The task is to find, among 10 crystals that contain strontium, one whose Young's modulus is 125.9 GPa to within 5.0 GPa. Each candidate is calculated separately with PBEsol in the unnamed code.

The table below lists the volume per atom of every candidate, taken from earlier calculations.

```json
[
  {"candidate": "Sr3Zr2TiO9", "structure": "Cmmm", "volume per atom (Å³)": 13.3},
  {"candidate": "SrO", "structure": "NiAs type", "volume per atom (Å³)": 16.5},
  {"candidate": "Sr4TaRhO8", "structure": "C2/m", "volume per atom (Å³)": 13.9},
  {"candidate": "SrCaMg2O8", "structure": "P-1", "volume per atom (Å³)": 11.4},
  {"candidate": "SrBiBrO2", "structure": "Cmcm", "volume per atom (Å³)": 20.6},
  {"candidate": "Sr2Li2SeSF2", "structure": "P4mm", "volume per atom (Å³)": 17.8},
  {"candidate": "BaSr2O3", "structure": "Cmcm", "volume per atom (Å³)": 17.6},
  {"candidate": "Sr2Nb2O7", "structure": "C2/m", "volume per atom (Å³)": 17.6},
  {"candidate": "SrNiF6", "structure": "R-3m", "volume per atom (Å³)": 12.1},
  {"candidate": "SrSnS2", "structure": "P2_1/c", "volume per atom (Å³)": 25.4}
]
```

For crystals that contain strontium, earlier results show that volume per atom and Young's modulus mostly move in opposite directions: a larger volume per atom usually means a lower Young's modulus. The choice follows from this.

The first candidate is SrBiBrO2, with a Young's modulus of 55.8 GPa. The value falls short of the target, which points to a crystal with a smaller volume per atom. Sr4TaRhO8 has 13.9 Å³, and its calculation gives 192.7 GPa. The result is above the target. We therefore turn to a crystal with a larger volume per atom, namely Sr2Li2SeSF2 (17.8 Å³), and obtain 80.7 GPa. From a straight line through the two latest results, we expect the target near a volume per atom of 16.2 Å³. The nearest remaining candidate is SrO, with 16.5 Å³, which gives 122.9 GPa. This crystal meets the target of 125.9 GPa within the tolerance, so it is the one we wanted.